Our target is a strain normal to the plane of −2.36 % for Ti4W5 (P-3m1), with a tolerance of 0.20 %. The setting we vary is the biaxial strain in the (10-10) plane, and each run uses PBEsol in the unnamed code. In this workflow the setting can take the values -2, -1, +1 and +2 % and nothing in between.

At +1 %, the first calculation gives −1.22 %.
The next run uses +2 %. It was chosen because the value so far is too high and because a crystal that is stretched in a plane usually gets thinner across it. The result is −2.38 %.
The result is within the tolerance, which ends the search.
Interpolating between the runs, the value would be exactly −2.36 % at about +1.98 %.